## Screening crystals of space group R3m for a chosen minimum optical phonon frequency

We seek a crystal among 8 crystals of space group R3m with a minimum optical phonon frequency of 27.46 cm⁻¹, within 0.90 cm⁻¹. The minimum optical phonon frequency is computed for one candidate at a time. The calculations use revPBE+D3(BJ) in VASP. We already know the mean atomic mass of every candidate. The table lists these values.

```
candidate  mean atomic mass (u)
ZnCdTeSe                   96.1
ZnHgTeS                   106.4
NaAlSeS                    40.3
Al2TeSe                    65.1
AlCuSeS                    50.4
MgSnN2                     42.8
AlAgSeS                    61.5
In2TeSe                   109.1
```

Among crystals of space group R3m, a higher mean atomic mass mostly goes with a lower minimum optical phonon frequency. Earlier results show this. We use it to pick the next candidate.

The first calculation is for Al2TeSe. It yields 55.26 cm⁻¹. Too high. The next candidate needs a higher mean atomic mass. We take ZnCdTeSe, at 96.1 u. The result is 33.57 cm⁻¹. A linear estimate asks for a mean atomic mass of about 104.8 u. Of the remaining crystals, ZnHgTeS is nearest, with 106.4 u. This gives 28.00 cm⁻¹. The result meets 27.46 cm⁻¹. So this crystal is the answer.